Task: find the share of As replaced by P at which AlInAs2 (Cm) has a mean nearest-neighbour distance of 2.4956 Å ± 0.0050 Å, using PBEsol in VASP. No setting other than 0, 16.7, 50, 83.3 and 100 % can be run.

A first calculation at 100 % yields 2.4057 Å. An extreme setting was tried first. Its result falls short of the target, which leaves settings on one side only. Next: 83.3 %, with 2.4128 Å. Right direction, too small a step. The next run is further on, at 16.7 %, and gives 2.4759 Å. The value moved toward the target without reaching it. Going further, to 0 %, gives 2.4975 Å. At 0 % the result, 2.4975 Å, is close enough to 2.4956 Å. The search took four runs.